# Matching a wanted density among crystals that contain platinum

The task is to find, among 14 crystals that contain platinum, one with a density of 9.1 g/cm³ within 0.4 g/cm³. The density is calculated with GAM in VASP, candidate by candidate. The candidates and their known mean atomic masses are listed below.

```json
[
  {"candidate": "SrPtAs", "structure": "P6_3/mmc", "mean atomic mass (u)": 119.2},
  {"candidate": "AlCuPt2", "structure": "I4/mmm", "mean atomic mass (u)": 120.2},
  {"candidate": "TiPtSi", "structure": "half-Heusler", "mean atomic mass (u)": 90.3},
  {"candidate": "PdPt3Si8", "structure": "C2/m", "mean atomic mass (u)": 76.4},
  {"candidate": "Pt2W", "structure": "I4/mmm", "mean atomic mass (u)": 191.3},
  {"candidate": "NiPt2Sn", "structure": "P4/mmm", "mean atomic mass (u)": 141.9},
  {"candidate": "PtSi2", "structure": "Pnnm", "mean atomic mass (u)": 83.8},
  {"candidate": "TiPt", "structure": "CsCl type", "mean atomic mass (u)": 121.5},
  {"candidate": "NbPt", "structure": "CsCl type", "mean atomic mass (u)": 144.0},
  {"candidate": "TaPt", "structure": "CsCl type", "mean atomic mass (u)": 188.0},
  {"candidate": "Al3Ni2Pt", "structure": "P4/mmm", "mean atomic mass (u)": 65.6},
  {"candidate": "TaPt2", "structure": "I4/mmm", "mean atomic mass (u)": 190.4},
  {"candidate": "NbPt2", "structure": "I4/mmm", "mean atomic mass (u)": 161.0},
  {"candidate": "Pt2Mo", "structure": "I4/mmm", "mean atomic mass (u)": 162.0}
]
```

Earlier results show that for crystals that contain platinum the mean atomic mass and the density mostly rise together: a higher mean atomic mass, a higher density. The choice follows this rule. We start with TiPt. Its density comes out as 12.5 g/cm³. Since the value is too high, we pick TiPtSi, whose mean atomic mass is lower at 90.3 u. The result is 8.9 g/cm³. This crystal fits the target within tolerance, so the search stops here.